### In search of the right pressure: the density of CdSe (zinc blende)

At which pressure does the density of CdSe (zinc blende) reach 5.8 g/cm³, within 0.1 g/cm³? Calculations with PBE in GPAW are used to answer this question. Within this study, a crystal can be computed at 0, 2, 4, 6 and 8 GPa only.

The search begins at 0 GPa, where the result is 5.4 g/cm³.

It is well established that pressure raises the density. As the current result was too low, the setting 4 GPa was the sensible next choice, and it returned 5.8 g/cm³. With this result inside the tolerance, the search is complete after two runs.